### Search for a target electron affinity among single layers that contain chlorine

Calculations with r2SCAN in VASP 6.6.1, carried out for one candidate at a time, are used to find which of 8 single layers that contain chlorine has an electron affinity of 2.783 eV within 0.100 eV.

The mean nearest-neighbour distance of every candidate is known from earlier calculations and is given in the following table.

| candidate | mean nearest-neighbour distance (Å) |
|---|---|
| InCl | 2.79 |
| CaMg2Cl6 | 2.53 |
| Mg2BrCl3 | 2.48 |
| MnCl2 | 2.54 |
| CrClO | 2.10 |
| Zn3Si2PbCl18 | 2.32 |
| PbClF | 2.70 |
| CoBrCl | 2.49 |

Earlier calculations on single layers that contain chlorine indicate that mean nearest-neighbour distance and electron affinity mostly move in opposite directions: a larger mean nearest-neighbour distance usually accompanies a smaller electron affinity. The candidates are chosen accordingly.

The search begins with Zn3Si2PbCl18, whose electron affinity comes out as 6.182 eV. This is too high, so a crystal with a larger mean nearest-neighbour distance is taken next: InCl, whose mean nearest-neighbour distance is 2.79 Å. It gives 2.355 eV. A linear estimate from the last two results puts the target near a mean nearest-neighbour distance of 2.74 Å. The nearest remaining candidate is PbClF, at 2.70 Å, which yields 3.637 eV. The search ended without a match. The results so far and the rule that guided the search place the wanted crystal at a mean nearest-neighbour distance between 2.70 Å and 2.79 Å, but none of the untried candidates lies in that range. The closest result was that of InCl, at 2.355 eV.